# Searching among crystals of four elements for a prescribed net spin moment per atom

Among 13 crystals of four elements, the aim is a net spin moment per atom of 1.877 μB (tolerance 0.040 μB). Candidates are calculated one by one using RPBE in Quantum ESPRESSO 7.5. All structures had been relaxed with PBE prior to these calculations.

The table lists the density of states near the Fermi level for every candidate, taken from previous calculations.

\begin{tabular}{lr}
\hline
candidate & DOS within 0.2 eV of the Fermi level (states/eV per atom) \\
\hline
Zr2VPd3Si3 (Amm2) & 0.47 \\
FeRuBi2O6 (Cm) & 0.49 \\
Zr2VRu3Si3 (Amm2) & 0.62 \\
ZrTiCrN3 (P3m1) & 0.40 \\
HfTiCrN3 (P3m1) & 0.40 \\
Zr2VIr3Si3 (Amm2) & 0.54 \\
TiNbPb2O6 (P4/mmm) & 0.25 \\
TiCrMoN3 (P3m1) & 0.46 \\
Ba2NbRuO6 (P4/mmm) & 0.25 \\
LaFeSO2 (P4/mmm) & 0.54 \\
LaVSO2 (P4/mmm) & 0.54 \\
MnCoPd3Pt3 (Pmm2) & 1.08 \\
MnFe3CoPd3 (Pmm2) & 0.86 \\
\hline
\end{tabular}

Among crystals of four elements, previous calculations indicate that those with a higher density of states near the Fermi level tend to have a larger net spin moment per atom. The search uses this trend. For Ba2NbRuO6, the first candidate, the net spin moment per atom comes out as 0.127 μB. Too low: the next candidate needs a higher density of states near the Fermi level. MnFe3CoPd3, at 0.86 states/eV per atom, yields 1.900 μB. The search concludes with this crystal, which matches the target.